**Identifying a crystal with a prescribed elastic constant C12 among crystals of two elements**

Which of 12 crystals of two elements has an elastic constant C12 of 137.07 GPa, within a tolerance of 4.00 GPa? To answer this, the elastic constant C12 of individual candidates is calculated in turn with PBE+D3(BJ) in Quantum ESPRESSO. For each candidate, the volume per atom has been determined in previous calculations, as summarised in the table below.

```
candidate    structure  volume per atom (Å³)
AlN           wurtzite                 10.42
InAs       zinc blende                 28.39
LaS          rock salt                 24.62
CaCl2         fluorite                 24.57
InTe             P-6m2                 34.99
P2Se3             R-3m                 20.12
SnS2            P6_3mc                 22.54
HgSe            P3_221                 25.91
CdCl2        CdI2 type                 25.01
MgCl2        CdI2 type                 22.12
BaCl2         fluorite                 32.23
ZnO        zinc blende                 12.05
```

For crystals of two elements, previous results suggest that the volume per atom and the elastic constant C12 tend to move in opposite directions: those with a larger volume per atom mostly have a lower elastic constant C12. This serves as a guide in the present search.

As the first candidate, InAs is calculated, yielding an elastic constant C12 of 43.44 GPa. The result is below the target, which points to a crystal with a smaller volume per atom. For AlN, with a volume per atom of 10.42 Å³, the value obtained is 136.57 GPa. The result matches the target of 137.07 GPa within the tolerance, so this crystal is identified as the one sought.